We look for the biaxial strain in the (001) plane that gives FeN (zinc blende) a minimum optical phonon frequency of 651.61 cm⁻¹, within 1.00 cm⁻¹, using PBEsol calculations in VASP. For this exercise, the available settings are limited to -2.4, -1.2, +1.2 and +2.4 %.

At -2.4 %, the first run gives 664.15 cm⁻¹.

Since the starting setting was an extreme one and its result came out too high, the search can only move in one direction. Trying +1.2 % gives 652.07 cm⁻¹. That is close enough to 651.61 cm⁻¹ to lie within the tolerance, so the search stops after two runs.